We look for the pressure at which the density of HfNb4N5 (Immm) equals 9.92 g/cm³, allowing a tolerance of 0.02 g/cm³. The answer comes from calculations with PBEsol in VASP. The data set covers the settings 0, 5, 10 and 15 GPa and no others.

The first run, at 0 GPa, gives 9.64 g/cm³. Because pressure raises the density, a result that is too low tells us which side to search on. The next run uses 5 GPa and gives 9.78 g/cm³. Drawing a straight line through the last two points gives about 10.0 GPa for the target. The nearest setting we can use is 10 GPa. It gives 9.93 g/cm³. This is close enough to 9.92 g/cm³ to stop, after three runs in total.